This search goes through 13 crystals of space group P4/mmm to find one with a bulk modulus of 217.28 GPa, within 5.00 GPa. The bulk modulus is calculated for one candidate at a time, using PBEsol in VASP.

The table below lists the mean nearest-neighbour distance for each candidate, as found in earlier calculations.

| candidate | mean nearest-neighbour distance (Å) |
|---|---|
| Al2Mo | 2.646 |
| MgPbSeS | 2.847 |
| Ag3Au | 2.854 |
| Zn2SeS | 2.574 |
| NaCaO2 | 2.358 |
| Cs2TaNbO6 | 2.218 |
| TaPbNO2 | 2.180 |
| YPbS2 | 2.844 |
| Ag2BrCl | 2.772 |
| AuPd | 2.809 |
| Cd7Pb | 3.094 |
| ZrZn2Al | 2.831 |
| CaPbTe2 | 3.190 |

To choose among the candidates, we lean on earlier results for crystals of space group P4/mmm. In those, a larger mean nearest-neighbour distance mostly came with a lower bulk modulus.

First up is CaPbTe2, with a bulk modulus of 42.56 GPa.

To bring the value up, we choose a crystal with a smaller mean nearest-neighbour distance, namely Cs2TaNbO6 (2.218 Å). The result is 187.05 GPa.

Too low, so the next candidate should have a smaller mean nearest-neighbour distance. We take TaPbNO2 (2.180 Å) and get 214.85 GPa.

The result falls inside the tolerance, so this crystal is the one we were after.